## Picking from crystals of space group Pm by density of states near the Fermi level

I look for a density of states near the Fermi level of 0.21 states/eV per atom, within 0.01 states/eV per atom, among 13 crystals of space group Pm. The calculations are done with r2SCAN in Quantum ESPRESSO 7.5, one crystal at a time. The geometries used here come from an earlier relaxation with PBE, which is a different method. What I have to start with is the mean atomic mass of each candidate, listed below.

```
candidate   mean atomic mass (u)
NiPdPt2Si4                    83
NiPd2PtSi4                    72
ZrTi2MoSi4                    49
Ni2PtRuSi4                    66
ZrHfTi2Si4                    60
CoNiPt2Si4                    78
CoPt2IrSi4                    94
ZrHf3Si4                      92
Ni3PdSi4                      49
Zr2HfTiSi4                    65
Zr2TiPdSi4                    56
Ni3PtSi4                      60
NiPt3Si4                      95
```

Earlier results tell me that, for crystals of space group Pm, the density of states near the Fermi level mostly goes down when the mean atomic mass goes up. This guides which candidate I try next. I start with CoPt2IrSi4, whose density of states near the Fermi level comes out at 0.17 states/eV per atom. The value falls short, so I look for a lower mean atomic mass and pick ZrHf3Si4, at 92 u. Its result is 0.21 states/eV per atom. This is near enough to 0.21 states/eV per atom, and I take this crystal as the one sought.